Finding the thickness of a film with (010) faces at which MgSiN2 (Pna2_1) attains a chosen electron affinity

This section concerns the thickness of a film with (010) faces needed for the electron affinity of MgSiN2 (Pna2_1) to reach 2.587 eV, within a tolerance of 0.020 eV. I ran PBEsol calculations in GPAW at successive settings. Calculations can be carried out only at the following settings: 6.5, 9.7, 12.9 and 16.2 Å.

I started the search at 12.9 Å, which gave 2.497 eV.

The result is too low, but one point cannot show the direction of change, so I added a run at 9.7 Å. This gave 2.580 eV.

The result agrees with the target within the tolerance, and the search was complete after two runs.